Using the unnamed code with r2SCAN+rVV10, we search for the biaxial strain in the (0001) plane at which Ga3InSe4 (P3m1) reaches an in-plane stress of 1.11 GPa, within 0.20 GPa. Calculations are available only at the following settings: -2, -1, +1 and +2 %.

We start at +2 % and obtain 2.09 GPa.

The value so far is too high. Since more stretching needs more tensile stress, the next setting should lie on the side this indicates, so we try -1 %. It gives -1.17 GPa.

A linear estimate from the last two runs puts the target at about +1.1 %. The nearest setting we can use is +1 %, and it gives 1.09 GPa.

With this, the target of 1.11 GPa is met within the tolerance, and the search is complete.